**Finding the pressure that gives GaAlN2 (P3m1) a target minimum direct gap**

Which pressure brings the minimum direct gap of GaAlN2 (P3m1) to 2.894 eV, within 0.010 eV? Calculations with PBEsol in VASP can answer this. Runs are possible at 0, 2.5, 5 and 7.5 GPa and at no other settings.

At 0 GPa, the calculation gives 2.729 eV. With the first run at the end of the available range giving a value that is too low, all remaining settings lie on one side of it. Of these, 5 GPa is tried next and gives 2.895 eV. This lies within the tolerance, so the search ends here.